Which share of Te replaced by Se brings the formation energy of TaMoTe4 (single layer) to −0.30 eV/atom within 0.02 eV/atom? PET-OMAD-S runs in UPET 0.3.1 decide it. Settings other than 0, 25, 50, 75 and 100 % cannot be run.

First run at 75 %: −0.66 eV/atom. The result is too low. To find the direction, a run at 25 % follows: −0.40 eV/atom. By a linear estimate the target lies at about 6 %. Next run at 0 %, the nearest setting: −0.29 eV/atom. The target of −0.30 eV/atom is met within tolerance, so the search stops here.